Question: at which biaxial strain in the (0001) plane does the strain normal to the plane of Ti (hcp) reach −0.948 %, within 0.090 %? Answered by calculations with GFN1-xTB in tblite 0.8.0. The admissible settings are -1, -0.5, +0.5 and +1 %, and no others.

Starting at +0.5 %: −0.469 %. It is known that a crystal that is stretched in a plane usually gets thinner across it. With the value too high, the search moves to +1 %, which gives −0.915 %. This is close enough to the target, and the search ends here after two runs.